The density of InAgAsCl (P3m1) is to be brought to 4.825 g/cm³, within 0.010 g/cm³, by varying the biaxial strain in the (0001) plane. Each run is a PET-MAD-S 1.6 calculation in UPET. Runs are possible only at the following settings: -2, -1, 0, +1 and +2 %.

First run: 0 %, giving 4.933 g/cm³.

+2 % is chosen next, because the value is too high and stretching a crystal usually lowers its density. It gives 4.823 g/cm³.

This matches the target of 4.825 g/cm³ within the tolerance, so the search ends after two runs.